Share of Cl replaced by F needed for a chosen lattice parameter a in YCl (single layer)

Goal: find the share of Cl replaced by F that gives YCl (single layer) a lattice parameter a of 3.5797 Å, to within 0.0090 Å. Each run is a SevenNet-0 calculation in SevenNet 0.13.0. The search is limited to 0, 12.5, 50, 75 and 100 %. Runs at other settings are not possible.

A first calculation at 75 % returns 3.5634 Å.

That is too low. We need a second point to see the trend and choose 12.5 %. The result is 3.6961 Å.

At 12.5 % and 75 % the value is on opposite sides of the target. A run at 50 % gives 3.6089 Å.

No setting meets the target. 50 % and 75 % are neighbours, and the target of 3.5797 Å lies between their results. Neither is within the tolerance. The closest is 75 %, with 3.5634 Å. A straight line between the two reaches 3.5797 Å at about 66 %.